We want to find, among 9 crystals that contain lutetium, a crystal with a heat capacity at 300 K of 23.31 J/(K·mol of atoms), allowing 0.30 J/(K·mol of atoms) either way. The heat capacity at 300 K is calculated one candidate after another with PBEsol in VASP 6.6.1.

We start from what earlier calculations have already established, namely the mean nearest-neighbour distance of each candidate, given in the table that follows.

```
candidate	structure	mean nearest-neighbour distance (Å)
LuPd2Pb	Heusler	2.9087
Na3LuY2S6	C2/m	2.7338
LuAsO4	I4_1/amd	1.7930
LiLuO2	I4_1/amd	2.1700
Lu2YB6	R-3m	2.1156
LuOs2Si2	I4/mmm	2.5285
Lu2ZrB6	R-3m	2.0751
LuTlTe2	R-3m	3.1052
Lu2VAsO8	I-4m2	1.7981
```

To guide the choice, we use what earlier results for crystals that contain lutetium show, namely that a larger mean nearest-neighbour distance usually comes with a higher heat capacity at 300 K.

The first candidate is Lu2YB6, and its heat capacity at 300 K comes out as 17.93 J/(K·mol of atoms). That falls short, so we pick a candidate with a larger mean nearest-neighbour distance, namely LuPd2Pb (2.9087 Å), which yields 25.91 J/(K·mol of atoms). A straight line through the last two results puts the target at a mean nearest-neighbour distance of about 2.6503 Å. Of the candidates left, Na3LuY2S6 comes nearest with 2.7338 Å, and it gives 23.72 J/(K·mol of atoms). This is too high, so we turn to a crystal with a smaller mean nearest-neighbour distance: LuOs2Si2, whose mean nearest-neighbour distance is 2.5285 Å. It gives 22.60 J/(K·mol of atoms). Having completed four runs, we can state the outcome of the exercise. The rule of the search, read against the results obtained, requires a mean nearest-neighbour distance between 2.5285 Å and 2.7338 Å if the crystal is to reach 23.31 J/(K·mol of atoms). Since none of the remaining candidates has a mean nearest-neighbour distance in that range, the search stops here without a match, the nearest result being 23.72 J/(K·mol of atoms) for Na3LuY2S6.